GaInAsP (Pm): search over biaxial strain in the (100) plane for a target volume per atom

Aim of this series: the biaxial strain in the (100) plane giving GaInAsP (Pm) a volume per atom of 24.7 Å³ within 0.1 Å³, found from runs with r2SCAN in VASP. The runs were limited to -3, -1.5, 0, +1.5 and +3 %. No other settings were possible.

The first run, at 0 %, gave 24.2 Å³.

Result too low. Because stretching a crystal usually gives it more volume, the search moved to +1.5 %, which returned 24.7 Å³. That met the target within the tolerance. The search was closed after two runs.